**Searching crystals of 5 elements for a wanted effective hole mass**

Which of 11 crystals of 5 elements has an effective hole mass of 2.2 mₑ, within 0.1 mₑ? We calculate the effective hole mass for one candidate at a time, with LDA in CP2K 2026.2. The structures themselves were relaxed with PBEsol, not with the method used for the values. Here is the band gap of each candidate, as found in earlier calculations.

| candidate | band gap (eV) |
|---|---|
| Mg2Zn2SiGeO8 (Imm2) | 2.39 |
| LaScInBiO6 (Pm) | 1.86 |
| Sc2GaInB2N6 (C2) | 1.58 |
| NaLaZn3CdP4 (Pm) | 0.39 |
| Al5In2SbAsP5 (Cm) | 0.84 |
| Mg4Si2GeSnN8 (P1) | 2.92 |
| MgCdGeSnO6 (R3) | 1.87 |
| LaScAlBiO6 (Pm) | 1.79 |
| Al2B2Sb2AsP (R3m) | 0.68 |
| Y2Sc4GaInN8 (Fmm2) | 0.59 |
| LaYScBiO6 (Pm) | 1.81 |

Among crystals of 5 elements, a larger band gap mostly goes with a larger effective hole mass, according to earlier results. This helps us choose.

The first candidate is Sc2GaInB2N6, with an effective hole mass of 1.8 mₑ.

This lies below the target. A crystal with a larger band gap comes next, namely MgCdGeSnO6 (1.87 eV), and the result is 2.2 mₑ.

That is close enough to the target of 2.2 mₑ, so this crystal is the answer.